A screen of crystals that contain cadmium by Young's modulus

Which of 10 crystals that contain cadmium has a Young's modulus of 38 GPa, within 2 GPa? The Young's modulus is calculated for one candidate at a time, with MACE-MPA-0+D3(BJ) in MACE. The table lists the formation energy of each candidate, taken from earlier calculations.

| candidate | structure | formation energy (eV/atom) |
|---|---|---|
| Cd4HgSe5 | P6_3mc | −0.502 |
| CdHgTeSe | P3m1 | −0.278 |
| MgCdCl4 | P2/c | −1.691 |
| BeCd3Se2S2 | Cmm2 | −0.667 |
| Cd5Hg3Te6SeS | P1 | −0.304 |
| CdSn5O6 | Cm | −1.411 |
| CdBiBrO2 | P2_1/m | −1.361 |
| BeCd2HgTe4 | Pmm2 | −0.236 |
| MgZn2CdO4 | Pm | −1.770 |
| MgZn3Cd2O6 | Cm | −1.632 |

Earlier results indicate that, for crystals that contain cadmium, the Young's modulus is mostly lower where the formation energy is higher. The choice of candidates follows this pattern. The search begins with CdSn5O6. Its Young's modulus is 45 GPa. This is too high, so a crystal with a higher formation energy is tried next: CdBiBrO2, whose formation energy is −1.361 eV/atom. It gives 49 GPa. Contrary to the rule of thumb, CdBiBrO2 took the value further from the target. The formation energy is clearly not all that counts, and the search continues. To bring the value down, the search moves to a higher formation energy. With −0.667 eV/atom, BeCd3Se2S2 is chosen, and it gives 52 GPa. Against expectation, BeCd3Se2S2 gives a value further from the target, so the formation energy is only part of the picture. The search continues. To bring the value down, the search moves to a higher formation energy. With −0.236 eV/atom, BeCd2HgTe4 is chosen, and it gives 38 GPa. This is the crystal that was sought, and no further candidates need to be checked.